At what shear strain between [110] and [001] is the mean nearest-neighbour distance of AlP (zinc blende) 2.373 Å, to within 0.001 Å? We find out with PW91 calculations in Quantum ESPRESSO. Runs are possible only at 0, +0.75, +1.5 and +2.25 %.

The first try uses 0 % and yields 2.383 Å. The first run uses the setting at one end of the range and gives a value that is too high. Only settings on one side remain, so +1.5 % comes next. It gives 2.376 Å.

The linear estimate from the last two runs is about +2.14 %. We run at +2.25 %, the closest available setting, and get 2.373 Å. This meets the target of 2.373 Å within the tolerance, and the search stops.

The following table gives every run, in the order it was made.

\begin{tabular}{lr}
\hline
strain (\%) & mean nearest-neighbour distance (Å) \\
\hline
0 & 2.383 \\
1.5 & 2.376 \\
2.25 & 2.373 \\
\hline
\end{tabular}